### Worked example: searching crystals of space group I4/mmm that contain iron for a given elastic constant C13

Among 14 crystals of space group I4/mmm that contain iron, we search for one with an elastic constant C13 of 122.47 GPa within 6.00 GPa, calculating each candidate separately with PBEsol in the unnamed plane-wave code. The formation energy of each candidate is known from earlier calculations and is listed in the table below.

| candidate | formation energy (eV/atom) |
|---|---|
| MnFe2Pt5 | -0.1831 |
| V7Fe | -0.1094 |
| Ba2Fe2Se2OF2 | -1.9859 |
| Fe2PdPt5 | -0.1671 |
| LaFe2As2 | -0.7351 |
| Al3Fe4 | -0.2186 |
| FeCo4Ni4 | -0.0134 |
| Sc2Ga4FeGe2 | -0.5226 |
| FeCo8 | 0.0212 |
| AlFe7 | -0.0898 |
| ThAl8Fe4 | -0.4118 |
| Fe2CoPt5 | -0.1621 |
| Sc2Al4FeGe2 | -0.5781 |
| Sc2Zn4FeGe2 | -0.3281 |

Since earlier results for crystals of space group I4/mmm that contain iron show that a higher formation energy mostly comes with a higher elastic constant C13, the formation energy serves as a guide.

Starting with Sc2Zn4FeGe2, the calculation gives an elastic constant C13 of 72.38 GPa. As the value falls short of the target, the next candidate should have a higher formation energy. This is FeCo8, at 0.0212 eV/atom, which gives 196.80 GPa. A straight line through the last two results puts the target at a formation energy of about -0.1875 eV/atom. Of the remaining candidates, MnFe2Pt5 (-0.1831 eV/atom) comes nearest and gives 181.86 GPa. Too high, then. Next is Al3Fe4, whose formation energy of -0.2186 eV/atom is lower, and it yields 124.50 GPa. Since this crystal meets the target, the search is complete after four runs.